The aim is to identify one of 13 point defects in crystals that contain oxygen with a defect formation energy of 3.772 eV, accurate to 0.300 eV, and MACE-MPA-0+D3(BJ) calculations in MACE are carried out candidate by candidate.

The outward shift of the neighbours of each candidate is known from earlier calculations and is listed in the following table.

```
candidate  crystal structure                                                    defect  mean outward shift of neighbours (Å)
Mg3Zn5O8                Amm2                Mg vacancy (site 2 of 2), cell of 31 atoms                                 0.171
ZrTiO4                I4_1/a                              Zr vacancy, cell of 23 atoms                                 0.260
K2TaNbO6              P4/mmm                               K vacancy, cell of 29 atoms                                 0.023
Hf3SnO8                 P3m1                 O vacancy (site 4 of 4), cell of 35 atoms                                -0.364
SiGeSn2O8               Cmmm       O vacancy (next to 1 Si and 2 Sn), cell of 23 atoms                                -0.070
BaSnO3      cubic perovskite                              Sn vacancy, cell of 39 atoms                                 0.071
PbGeO3      cubic perovskite                               O vacancy, cell of 39 atoms                                 0.063
Si3SnO8                 Cmmm  O vacancy (next to 1 O, 2 Si and 1 Sn), cell of 23 atoms                                -0.225
LiNbGeO5                Pnma                 O vacancy (site 1 of 4), cell of 31 atoms                                -0.445
ZnSiO3                  Imm2                       Si-on-Zn antisite, cell of 30 atoms                                -0.023
Mg6ZnCdO8               P2/m                Mg vacancy (site 4 of 4), cell of 31 atoms                                 0.108
Hf3TiO8                I-42m                 O vacancy (3-fold site), cell of 23 atoms                                 0.143
MgZn4O5                 R-3m                 O vacancy (site 1 of 3), cell of 39 atoms                                -0.043
```

Since earlier results for point defects in crystals that contain oxygen show that those with a larger outward shift of the neighbours mostly have a higher defect formation energy, the outward shift of the neighbours of each candidate offered a guide to where its defect formation energy would lie. Calculated first, the O vacancy in Hf3SnO8 has a defect formation energy of 4.195 eV. Too high a result leads next to the O vacancy in LiNbGeO5, whose outward shift of the neighbours of -0.445 Å is smaller, and the calculation gives 3.785 eV. The crystal thus satisfies the requirement, and the search concluded after two runs.